The question is which of 12 crystals of space group P-6m2 has a Debye temperature of 335.5 K, within 20.0 K. The Debye temperature was calculated for one candidate at a time, with r2SCAN in the unnamed code. For each candidate, the mean nearest-neighbour distance from earlier calculations is as follows.

<table>
<tr><th>candidate</th><th>mean nearest-neighbour distance (Å)</th></tr>
<tr><td>HfNb3N4</td><td>2.21</td></tr>
<tr><td>La3ScGe3</td><td>2.96</td></tr>
<tr><td>NbMo3N4</td><td>2.17</td></tr>
<tr><td>Ni3Cu3Sn2</td><td>2.57</td></tr>
<tr><td>AlGaIn2S6</td><td>2.44</td></tr>
<tr><td>Al2InCuO4</td><td>1.94</td></tr>
<tr><td>K2ZnCdSb2</td><td>3.05</td></tr>
<tr><td>VMo3N4</td><td>2.13</td></tr>
<tr><td>Nb2VCN2</td><td>2.16</td></tr>
<tr><td>W2SiC</td><td>2.30</td></tr>
<tr><td>TaMo3N4</td><td>2.17</td></tr>
<tr><td>ZrHfN2</td><td>2.27</td></tr>
</table>

Earlier results for crystals of space group P-6m2 show that those with a larger mean nearest-neighbour distance mostly have a lower Debye temperature, and this is used to guide the choice of candidates.

Starting with VMo3N4, the result is 767.9 K. The value is too high. Moving to a larger mean nearest-neighbour distance, the next candidate was La3ScGe3, with 2.96 Å, and it gave 247.3 K. That is too low, so the next candidate should have a smaller mean nearest-neighbour distance: Ni3Cu3Sn2, at 2.57 Å. It gave 346.1 K. This crystal is accordingly the one that was being looked for, and no further candidates need to be examined.